### Finding the thickness of a film with (10-10) faces that gives ZnS (wurtzite) a chosen band gap

The question here is at which thickness of a film with (10-10) faces the band gap of ZnS (wurtzite) reaches 2.369 eV, within 0.008 eV. I answered it with PBEsol calculations in Quantum ESPRESSO 7.5. The calculations can only be done at 6.6, 9.8, 13.1 and 16.4 Å.

A first run is made at 9.8 Å. It gives 2.276 eV. The result is below the target. With only one run, the direction is not yet known. A second run at 6.6 Å gives 2.368 eV. The target of 2.369 eV is met within the tolerance. The search took two runs.